# Locating the wanted formation energy among crystals that contain zinc

Goal: a formation energy of -1.4047 eV/atom, within 0.0900 eV/atom, among 15 crystals that contain zinc. One candidate per run, calculated with MACE-MPA-0+D3(BJ) in MACE.

The volume per atom of every candidate is known from earlier calculations and is listed below.

```
candidate   structure  volume per atom (Å³)
ZnBe6CdO8        Imm2                  8.99
Y6ZnSiN8           Pm                 15.73
SrLaTaZnO6      F-43m                 12.90
MgZn2O3          P3m1                 12.05
ZnSn3O4          P4mm                 17.18
Na2ZnSnO4         P-1                 11.58
HfZnAl2O6       P-3m1                 11.22
HgZnTe2          P3m1                 31.81
ZnSnO3            R3m                 12.08
Mg3ZnO4          P3m1                 11.93
Zn4SiSnO8       F-43m                 10.92
ZnPb3O4          P4mm                 18.37
ZnCdSi2O6          R3                  9.91
ZnAl4CdO8       F-43m                 10.07
ZnGa2S4           R3m                 19.88
```

In earlier results on crystals that contain zinc, volumes per atom and formation energies mostly rise together, a larger volume per atom going with a higher formation energy. The search relies on this.

Mg3ZnO4 comes first and gives -2.5167 eV/atom. The result lies below the target, so the search moves to a larger volume per atom. ZnGa2S4, at 19.88 Å³, gives -0.7170 eV/atom. From a straight line through the last two runs, the target lies near a volume per atom of 16.84 Å³. ZnSn3O4 (17.18 Å³) is nearest among the rest and gives -1.3824 eV/atom. The crystal therefore meets the target -1.4047 eV/atom, which completes the search.